### Searching sheets that contain tellurium for a target minimum direct gap

Among 9 sheets that contain tellurium, one with a minimum direct gap of 0.5 eV (tolerance 0.1 eV) is wanted. Candidates are calculated singly with PBE+D3(BJ) in the unnamed code. For each candidate, the mean nearest-neighbour distance is already known from previous calculations:

| candidate | form | mean nearest-neighbour distance (Å) |
|---|---|---|
| GaInTeS | single layer | 2.601 |
| Bi3SbTe5Se | single layer | 2.995 |
| GaInTe2 | 2 layers | 2.696 |
| InBi2SbTe4S2 | 3 layers | 2.879 |
| MoTeSe | single layer | 2.607 |
| Bi2Sb4Te9 | 2 layers | 3.031 |
| In4TeSe2S | single layer | 2.644 |
| PtTeSe | single layer | 2.597 |
| Ga2TeSe | single layer | 2.513 |

Previous results for sheets that contain tellurium show mean nearest-neighbour distance and minimum direct gap moving in opposite directions in most cases, with a larger mean nearest-neighbour distance usually paired with a smaller minimum direct gap. This guides the selection.

We start with Bi3SbTe5Se. Its minimum direct gap comes out as 1.1 eV. Too high. The next candidate, Bi2Sb4Te9, has a larger mean nearest-neighbour distance of 3.031 Å and gives 0.5 eV. This crystal matches the target of 0.5 eV, and the search ends after two runs.